The question is which of 16 crystals of space group Pm-3m that contain selenium has a shear modulus of 20.90 GPa, within 0.70 GPa. The shear modulus is calculated with PET-MAD-S 1.6 in UPET, one candidate at a time. Previous calculations have already provided the formation energy of all candidates, as shown here:

```
candidate  formation energy (eV/atom)
In4SeS3                        -0.566
GePb3Se4                       -0.502
Lu4Se3S                        -1.893
Sn4TeSe3                       -0.360
Sr3GeSe4                       -1.793
In4Se3S                        -0.555
Ca3SnSe4                       -1.845
Ca4TeSe3                       -2.196
Li3TlSe3                       -0.834
Y4PSe3                         -2.018
Sn4Te3Se                       -0.295
Ca4Te3Se                       -2.008
SnPb3SeS3                      -0.613
CaSn3Se4                       -0.885
Ba3GeSe4                       -1.738
Lu4SeS3                        -2.061
```

A rule of thumb from earlier work on crystals of space group Pm-3m that contain selenium: where the formation energy is higher, the shear modulus is mostly lower. This guides the choice here.

1. I started with Ca4Te3Se, which gives 28.19 GPa.
2. Too high. A higher formation energy should help, so CaSn3Se4 is next, with a formation energy of -0.885 eV/atom, and it gives 26.96 GPa.
3. The result is above the target, so I moved to a crystal with a higher formation energy, namely Sn4Te3Se (-0.295 eV/atom). That gives 21.22 GPa.

So this crystal is the one, found after three runs.